Which of these 15 crystals of four elements has an effective electron mass of 1.729 mₑ, within 0.100 mₑ? The effective electron mass is calculated with rSCAN in VASP, one candidate at a time. These calculations start from structures that were relaxed with PBE beforehand. The table below lists the band gap of each candidate, as found in earlier calculations.

```
candidate,band gap (eV)
MgCdSeS (P3m1),1.752
YTaN2F2 (P-4m2),2.221
La2CrAlO6 (R-3),2.689
BaPbSeS (R3m),2.029
GaIn2BN4 (Cm),0.618
GaInCu2O4 (P-3m1),0.659
CdPbSeS (Cm),1.518
NaMgVO4 (Cmcm),3.809
Ba3HfTi2O9 (Amm2),2.629
AlGa4As4P (Cm),1.163
Li2PtP2O7 (Imma),1.351
Al3GaB2As6 (Cm),0.580
SrAl2SnO6 (P-3m1),1.447
Al3In2Sb4As (Imm2),0.710
HfGeSn2O8 (Cm),2.424
```

Earlier results for crystals of four elements show that those with a larger band gap mostly have a larger effective electron mass. This helps decide which candidate to try next.

We start with Al3In2Sb4As, which gives 0.064 mₑ. The result is below the target, so the next candidate should have a larger band gap. MgCdSeS, with 1.752 eV, comes out at 0.196 mₑ. Since that is too low, we pick La2CrAlO6, whose band gap is larger at 2.689 eV. Its result is 1.692 mₑ. This crystal is the one we were after, and the search ends.